### Biaxial strain in the (110) plane required for a given volume per atom of Si5Ge3 (P-43m)

Calculations with PBEsol in GPAW are used to find the biaxial strain in the (110) plane that gives Si5Ge3 (P-43m) a volume per atom of 20.3 Å³, with a tolerance of 0.1 Å³. Runs are available at -3, -2, -1 and 0 % and at no intermediate or further settings.

A first run at -2 % results in 20.5 Å³. Because stretching a crystal usually gives it more volume, a value that is too high indicates which side to search. The next setting was -3 %, and the result was 20.2 Å³. Since this is close enough to 20.3 Å³, the search is complete. By interpolation between the runs, the value 20.3 Å³ corresponds to about -2.67 %.